The task is to find the biaxial strain in the (0001) plane at which Al2GaInSb4 (P3m1) has a volume per atom of 29.71 Å³, to within 0.07 Å³. The volume per atom is calculated with PBEsol in GPAW. Only the settings -3, -2, -1 and 0 % are available for the runs, so the answer has to be one of these.

A first run is made at 0 %, and it gives 30.19 Å³. It is known that stretching a crystal usually gives it more volume. Since the value so far is too high, this points the search toward -2 %, and that setting gives 29.28 Å³. A linear estimate based on the last two runs gives about -1.1 %. Running at the nearest setting, -1 %, yields 29.73 Å³. This meets the target of 29.71 Å³ within the tolerance, and the search ends.